## A target elastic constant C44 among crystals of space group P4/mmm that contain oxygen

This search asks which of 14 crystals of space group P4/mmm that contain oxygen has an elastic constant C44 of 15.61 GPa, within 3.00 GPa. We calculate the elastic constant C44 with MACE-MPA-0 in MACE, one candidate at a time.

Earlier calculations give the formation energy of each candidate, listed below.

```
candidate,formation energy (eV/atom)
Ba2NbSbO6,-2.5417
Sr2ZrNbO6,-3.1142
Hf2SnPbO6,-2.6502
KLaHf2O6,-3.4521
BaPbSO2,-1.3962
HfAl2GeO6,-2.4993
SrRuSO2,-1.3131
SrAl2PbO6,-2.3729
Ba3TiSn2O9,-2.6154
Ba2NbAsO6,-2.5137
ScAlIn2O6,-1.9824
BaSnTeO2,-1.1889
Ba2NbBiO6,-2.4737
Mg2ZnCuO4,-1.9307
```

Among crystals of space group P4/mmm that contain oxygen, a higher formation energy mostly goes with a lower elastic constant C44, according to earlier results. The search uses this to pick candidates.

For Sr2ZrNbO6, the first candidate, the calculation yields 58.75 GPa.

To bring the value down, the next candidate is ScAlIn2O6, with a higher formation energy of -1.9824 eV/atom. It gives 32.93 GPa.

A linear estimate through the last two results gives a formation energy of about -1.2232 eV/atom for the target. BaSnTeO2, at -1.1889 eV/atom, comes closest among those left and yields 6.46 GPa.

The last two results, joined by a straight line, point to a formation energy of about -1.4632 eV/atom. Of the candidates left, BaPbSO2 lies closest with -1.3962 eV/atom. It gives 16.61 GPa.

This crystal reaches the target of 15.61 GPa within the tolerance, and the search stops.